Which of 10 crystals that contain erbium has a volume per atom of 19.81 Å³, within 0.40 Å³? To find out, we calculate the volume per atom of one candidate after another with PBE+U in VASP. The mean atomic mass of each candidate is already known and is listed in the following table.

```
candidate     structure  mean atomic mass (u)
SrErMn4O7        Cmc2_1                    45
ErNiO3             Pnma                    55
ErYCu2          Heusler                    96
GdErIr2Ge4         Immm                   125
GdEr4Zn5         P4/mmm                   115
Li20Gd2ErAs6      Fm-3m                    37
BaErMn2O5        P4/nmm                    55
ErNi6AgO8           R-3                    47
ErFeO3             Pnma                    54
Gd2Er4Zn2Si7       C2/m                    87
```

In earlier results for crystals that contain erbium, crystals with a higher mean atomic mass were mostly found to have a larger volume per atom. This is taken into account when selecting the next candidate.

The first candidate is ErNiO3, and its volume per atom comes out as 10.77 Å³.

Since the value is too low, the next candidate is GdEr4Zn5, with a higher mean atomic mass of 115 u. Its result is 22.43 Å³.

From a linear estimate through the last two results, the target lies near a mean atomic mass of 102 u. The closest remaining candidate is ErYCu2, at 96 u, which gives 20.80 Å³.

A straight line through the last two results places the target at a mean atomic mass of about 84 u. The closest remaining candidate is Gd2Er4Zn2Si7 (87 u), which gives 20.06 Å³.

Since this is within the tolerance of the target, no further crystals need to be examined.